Calculations with revPBE in VASP determine the thickness of a film with (11-20) faces at which the electron affinity of ScAlN2 (P3m1) comes to 2.344 eV, within 0.020 eV. Before these calculations, each structure was relaxed with PBEsol. The choice of setting is restricted to 5, 6.7, 8.3 and 10 Å.

At 6.7 Å, the first result is 1.966 eV.

The result falls short of the target, and one run cannot show the way, so a run at 5 Å follows. It yields 2.351 eV.

This meets the target within the tolerance, and no further runs are needed.